For NaIn (Fd-3m), the biaxial strain in the (001) plane that gives a density of 4.641 g/cm³, within 0.006 g/cm³, is sought here with PBEsol in the unnamed plane-wave code. The accessible settings are limited to -1.2, 0, +1.2 and +2.4 %, and no intermediate values can be run.

The search starts at 0 %, which gives 4.683 g/cm³. Because stretching a crystal usually lowers its density, a value that is too high indicates which side to search next. The choice is +2.4 %, giving 4.601 g/cm³. Using a straight line through the last two runs, the estimate is about +1.2 %. The nearest setting, +1.2 %, yields 4.645 g/cm³. Here the result falls within the tolerance, which concludes the search.